Among 10 crystals that contain indium, a crystal with a minimum direct gap of 3.1 eV, within 0.1 eV, was sought. Candidates were calculated one after another with r2SCAN in VASP. The crystal structures had been relaxed beforehand with PBE+D3(BJ).

The candidates and their known values of mean atomic mass were as follows.

\begin{tabular}{lrr}
\hline
candidate & structure & mean atomic mass (u) \\
\hline
LiInPBr & R3m & 58.2 \\
GaInTe2 & P-6m2 & 109.9 \\
Ga3InS4 & P3m1 & 56.5 \\
In6Te3Se2S & Cm & 105.1 \\
LiInP2O6 & C2 & 28.0 \\
GaIn3Te4 & P3m1 & 115.6 \\
AlGa2InS4 & P3m1 & 51.2 \\
Al2InN3 & P-3m1 & 35.1 \\
In2TeSe & Cm & 109.1 \\
In3Se2S & Cm & 89.1 \\
\hline
\end{tabular}

The choice of candidates followed earlier results for crystals that contain indium, in which a higher mean atomic mass mostly came with a smaller minimum direct gap.

Calculation began with Ga3InS4, whose minimum direct gap came out at 1.7 eV.

A result that low called for a lower mean atomic mass. The next candidate, LiInP2O6, with a mean atomic mass of 28.0 u, gave 3.2 eV.

The result matched the target of 3.1 eV within the tolerance, so this crystal was the one sought.